The aim is to find the strain along [11-20] under uniaxial stress for which Zn4SeS3 (P3m1) has a volume per atom of 20.98 Å³, to within 0.02 Å³. Calculations with PET-OMat-S, carried out in UPET, serve this purpose. Only the settings -2, -1, 0, +1 and +2 % are accessible to calculation.

The search begins at 0 %, where the result is 21.03 Å³.

It is known that stretching a crystal usually gives it more volume. As the value at this stage is too high, the search proceeds to −1 %, which gives 20.94 Å³. The settings −1 % and 0 % are adjacent among those available, and the target of 20.98 Å³ lies between their results, yet neither result falls within the tolerance. The closer of the two is −1 %, with 20.94 Å³. Linear interpolation between the two results places the target at about −0.6 %.